This section finds the biaxial strain in the plane normal to [001] giving BaTiO3 (P4mm) a shortest interatomic distance of 1.817 Å, within 0.002 Å, using PBE calculations in the unnamed plane-wave code. No runs are provided outside the set -4.36, -0.81, -0.74, 0, +2.06 and +4.12 %.

At 0 %, the first calculation yields 1.811 Å. Value so far: too low. Physically, stretching a crystal usually moves its atoms apart. The search therefore moves to +2.06 %, with the result 1.821 Å. No setting reaches the target. 0 % and +2.06 % are neighbouring settings whose results bracket 1.817 Å, but neither lies within the tolerance. The closest is +2.06 %, with 1.821 Å. Linear interpolation between the two results reaches 1.817 Å at about +1.236 %.